**Finding a target bulk modulus among crystals of space group Cm that contain phosphorus**

Task: which of 11 crystals of space group Cm that contain phosphorus has a bulk modulus of 183.2 GPa, within 5.0 GPa? We calculate the bulk modulus with SevenNet-l3i5 in SevenNet 0.13.0, one candidate at a time.

Earlier calculations provide one more number per candidate, the formation energy. See the table.

| candidate | formation energy (eV/atom) |
|---|---|
| AlGa4SbAsP3 | -0.3641 |
| Al2GaAsP2 | -0.5325 |
| AlGa2In2As4P | -0.3372 |
| GaIn2As2P | -0.2868 |
| TaNb2VP4 | -0.9221 |
| AlGa4SbAs3P | -0.3370 |
| GaIn5Sb2As3P | -0.2056 |
| TaNbAsP | -0.7935 |
| Ga4In2AsP5 | -0.3343 |
| Ga4In2As5P | -0.3099 |
| Ga5AsP4 | -0.4035 |

Earlier results for crystals of space group Cm that contain phosphorus show a pattern. Those with a higher formation energy mostly have a lower bulk modulus. This guides our choice.

We start with AlGa2In2As4P. Its bulk modulus comes out as 57.4 GPa.

The value is below the target. So the next crystal should have a lower formation energy. TaNb2VP4 has -0.9221 eV/atom, and it gives 195.1 GPa.

The linear estimate for the formation energy is about -0.8716 eV/atom. No crystal left matches it exactly. TaNbAsP comes closest with -0.7935 eV/atom and gives 182.4 GPa.

For TaNbAsP we get 182.4 GPa. This is close enough to 183.2 GPa, so we stop here.